The task is to find the biaxial strain in the (10-10) plane at which NaZr2BiO6 (R3) has a static permittivity of 34.5, within 0.2, using PBEsol in the unnamed code. Calculations are available only at the following settings: -2, -1, 0, +1 and +2 %.

Starting at 0 %, the value comes out as 33.6. The value is too low. With only one run the direction is unknown, so a second run follows at −1 %, giving 32.7.

A straight line through the last two runs reaches the target at about +1.0 %. The nearest available setting, +1 %, gives 34.6. The target of 34.5 is thus met within the tolerance, and the search stops here.